A crystal with a maximum zone-centre phonon frequency without LO shift of 197.87 cm⁻¹, within 10.00 cm⁻¹, was searched for among 9 crystals of space group P-4m2. To this end, the maximum zone-centre phonon frequency without LO shift was computed with VASP, using PBE, for one candidate at a time.

Below, the volume per atom known from earlier calculations is tabulated for each of the candidates.

| candidate | volume per atom (Å³) |
|---|---|
| Cd2SeS | 27.90 |
| Zn2SeS | 21.84 |
| Ga4P3N | 18.29 |
| GaSbN2 | 15.11 |
| AlGaIn2Sb4 | 33.23 |
| Hg2SeS | 28.89 |
| GeSn3 | 33.34 |
| Zr3HfS8 | 20.72 |
| AlBN2 | 8.19 |

For crystals of space group P-4m2, earlier results indicate that the maximum zone-centre phonon frequency without LO shift is mostly lower when the volume per atom is larger. This relation was applied in selecting the candidates. Initially, AlGaIn2Sb4 was calculated, and its maximum zone-centre phonon frequency without LO shift was found to be 299.71 cm⁻¹. This result is too high, so a crystal with a larger volume per atom was chosen next: GeSn3, whose volume per atom is 33.34 Å³. It gave 197.65 cm⁻¹. Agreement within the tolerance was thereby obtained, and the search among the crystals was ended after two runs.